Selecting among crystals of three elements by maximum lasting d-shell moment

Among 13 crystals of three elements, one with a maximum lasting d-shell moment of 1.0 μB, to within 0.1 μB, is sought. Each candidate is calculated in turn with PBEsol+DMFT in w2dynamics. Structures used here come from an earlier relaxation with PBEsol. The DMFT results are for the paramagnetic state at 600 K. For each candidate, the maximum instantaneous d-shell moment is known from earlier calculations:

| candidate | max. instantaneous moment of a d shell (μB) |
|---|---|
| TaNb3Fe12 (Im-3m) | 1.90 |
| Ti3VS6 (R-3) | 2.50 |
| Mn3FeIr12 (Im-3m) | 2.51 |
| MoCS (Cmc2_1) | 1.73 |
| Al5Co4Pt (P4/mmm) | 1.32 |
| FeCo2Ni (P4/mmm) | 2.49 |
| Co2PdPt (Pmmm) | 1.88 |
| FeNiAs (P-62m) | 2.12 |
| VGaCo2 (Heusler) | 1.82 |
| SrNiO2 (P4/mmm) | 1.84 |
| FeSiPb (Ima2) | 1.95 |
| BaRuO3 (cubic perovskite) | 1.75 |
| FeSbO3 (R3c) | 4.73 |

For crystals of three elements, earlier results link the maximum instantaneous d-shell moment to the maximum lasting d-shell moment: where the maximum instantaneous d-shell moment is larger, the maximum lasting d-shell moment is mostly larger. The choice of candidates follows this.

The search starts with VGaCo2, which gives 0.6 μB.

Too low, so the search moves to a larger maximum instantaneous d-shell moment. FeSiPb, with 1.95 μB, gives 1.0 μB.

The search ends with this crystal, which meets the target of 1.0 μB after two runs.